Density of states near the Fermi level of NbSi2 (I4/mmm) as a function of thickness of a film with (001) faces

Target: a density of states near the Fermi level of 0.371 states/eV per atom for NbSi2 (I4/mmm), within 0.004 states/eV per atom. Setting varied: thickness of a film with (001) faces. Method: PBE in GPAW. Structural relaxation was done separately, with PBEsol, ahead of the calculations reported here. Only the settings 4.1, 8.2, 12.3 and 16.4 Å can be used here, so any value in between has to be judged from these runs.

The first run, at 12.3 Å, gives 0.359 states/eV per atom. The value is below the target. With only one point we cannot tell the direction, so we try 8.2 Å, which gives 0.370 states/eV per atom. That result is close enough to the target, and the search ends.